For Ta2NbN3 (P-62m), I'm looking for the thickness of a film with (10-10) faces that gives a mean nearest-neighbour distance of 2.0457 Å ± 0.0030 Å, using PBEsol in VASP. Calculations were possible at 4.5, 9, 13.5 and 18 Å, and at no other settings.

Starting point 4.5 Å, result 2.0030 Å. First run: an extreme setting, and the value is too low. There is nothing further out in that direction, so the search moves the other way. 9 Å gives 2.0307 Å. The last step went the right way but not far enough, so next is 13.5 Å, further on. It gives 2.0470 Å. This one is inside the tolerance, and the search ends with three runs.